Screening crystals of space group R-3m for a target longitudinal speed of sound

Which of 11 crystals of space group R-3m has a longitudinal speed of sound of 6.200 km/s, within 0.100 km/s? The longitudinal speed of sound is calculated for one candidate at a time, with SevenNet-0 in SevenNet.

All candidates have a known mean atomic mass. The table gives these values.

\begin{tabular}{lr}
\hline
candidate & mean atomic mass (u) \\
\hline
Eu2TeSe & 127.6 \\
HfNbB2 & 73.3 \\
BaSrHfSnO6 & 61.8 \\
Ge2SeS & 64.1 \\
KBiO2 & 70.0 \\
LiSbF4 & 34.1 \\
Ni3SnPbS2 & 80.9 \\
Sc6InN7 & 34.5 \\
NaScF4 & 24.0 \\
In2Pd3Ge & 103.6 \\
Zr2SeN & 68.9 \\
\hline
\end{tabular}

Among crystals of space group R-3m, a higher mean atomic mass mostly goes with a lower longitudinal speed of sound. This follows from earlier results and guides the search.

Ge2SeS is the first candidate. It gives 4.529 km/s. Since the value is too low, we move to a lower mean atomic mass. The candidate is Sc6InN7 (34.5 u), which gives 7.776 km/s. The result is above the target. The next choice is BaSrHfSnO6, with a higher mean atomic mass of 61.8 u. It gives 6.120 km/s. This crystal is the one we looked for. The search ends here.